Which of these 15 crystals of space group P2_1/c has a band gap of 3.47 eV, within 0.20 eV? I answered this with PBEsol calculations in Quantum ESPRESSO, one candidate after another. I used structures relaxed with PBE as input for these calculations. For each candidate the table gives the known mean atomic mass.

```
candidate  mean atomic mass (u)
HfTiO4                     48.4
LaAgTeS                   101.6
Na2TaSbO6                  44.5
CdCoSb4                   109.7
WSe3                      105.2
ZrO2                       41.1
CoSb2                     100.8
HfO2                       70.2
FeTeS                      71.8
WO3                        58.0
NbWO4                      56.8
SiGeO4                     27.5
ZrHfO4                     55.6
Sr2ZrHfO6                  54.1
TaNO                       70.3
```

For crystals of space group P2_1/c, earlier results suggest that the band gap is mostly smaller when the mean atomic mass is higher. I pick the next candidate with this in mind.

The first candidate is Sr2ZrHfO6, and its band gap comes out as 3.80 eV. To bring the value down I go to a higher mean atomic mass: WO3 at 58.0 u gives 1.17 eV. To bring the value up I go to a lower mean atomic mass: ZrHfO4 at 55.6 u gives 3.61 eV. This is the crystal I was looking for.